Finding the share of Pb replaced by Sn at which ZnCdPb3Se5 (Cm) reaches a given formation energy

Calculations with PET-OMat-S in UPET are used to find a share of Pb replaced by Sn for ZnCdPb3Se5 (Cm). At that setting, the formation energy should equal −0.4780 eV/atom within 0.0030 eV/atom. Runs are possible at 0, 33.3, 66.7 and 100 %, and at no other setting.

We begin at 0 %. The result is −0.5020 eV/atom. The value from the first run is too low. That run used the outermost setting, so nothing lies further in that direction. We therefore turn to 66.7 %, and obtain −0.4568 eV/atom.

A straight line through the two latest results suggests about 35 %. Since 33.3 % is the nearest setting, we run there. It gives −0.4770 eV/atom. The result is close enough to −0.4780 eV/atom. The search is complete after three runs.